# Picking one of the films that contain sulfur by its electron affinity

Among 13 films that contain sulfur, we want one whose electron affinity is 3.48 eV, within 0.10 eV. The electron affinity comes from PBEsol calculations in Quantum ESPRESSO, one crystal at a time.

The table below shows the band gap for each candidate. These values come from earlier calculations.

\begin{tabular}{lrrr}
\hline
candidate & crystal structure & film & band gap (eV) \\
\hline
CdPbSeS(11-20) & R3m & 4.0 Å & 1.7 \\
SrCaS2(110) & – & 8 Å, Ca at the surface & 2.2 \\
VGaS4(110) & Cmcm & 11.3 Å & 0.7 \\
CaSO4(100) & Cmcm & 7.0 Å & 5.7 \\
Pb6Te3Se2S(010) & C2/m & 19.9 Å & 0.4 \\
BaSnS2(010) & P2\_1/c & 6.0 Å & 1.9 \\
CdS(110) & zinc blende & 10.3 Å & 1.5 \\
Na3LiS4(11-20) & P-6m2 & 6.5 Å & 1.2 \\
RbAuS(100) & Cmcm & 16.5 Å & 1.8 \\
InTlS2(11-20) & R-3m & 3.8 Å & 1.7 \\
CdHgS2(11-20) & R3m & 6.2 Å & 1.3 \\
Hg3SeS2(100) & I-4m2 & 4.2 Å & 1.1 \\
Zn2TeS(11-20) & R3m & 6.1 Å & 1.7 \\
\hline
\end{tabular}

Which candidate comes next? For films that contain sulfur, earlier results help. A larger band gap there mostly means a smaller electron affinity. Candidate 1 is Hg3SeS2(100). We get an electron affinity of 4.29 eV. Too high. We move to a larger band gap and choose SrCaS2(110), whose band gap is 2.2 eV. The result is 2.43 eV. The result is too low, so we go to a smaller band gap. The next candidate is CdHgS2(11-20) (band gap 1.3 eV). We get 4.43 eV. The value is above the target. So the next crystal should have a larger band gap. RbAuS(100) has 1.8 eV, and it gives 2.42 eV. A linear estimate from the last two results gives a band gap of about 1.5 eV. Among the crystals left, CdS(110) is nearest, at 1.5 eV. It gives 4.43 eV. The result is too high, so we go to a larger band gap. The next candidate is CdPbSeS(11-20) (band gap 1.7 eV). We get 3.45 eV. The search ends here, after six runs. This is the crystal we looked for.